The target is a minimum direct gap of 0.673 eV ± 0.009 eV for Ge4Te3Se (Pmc2_1). The required biaxial strain in the (001) plane is found from r2SCAN+rVV10 runs in VASP 6.6.1. The accessible settings are restricted to -1.5, 0, +1.5 and +3 %.

Starting at 0 % gives 0.614 eV. The result lies below the target. To find the direction, we calculate at -1.5 % and obtain 0.439 eV.

Reversing direction to +1.5 % yields 0.678 eV. This is within tolerance of the target, and no further runs are needed. Interpolated, the setting for exactly 0.673 eV is about +1.38 %.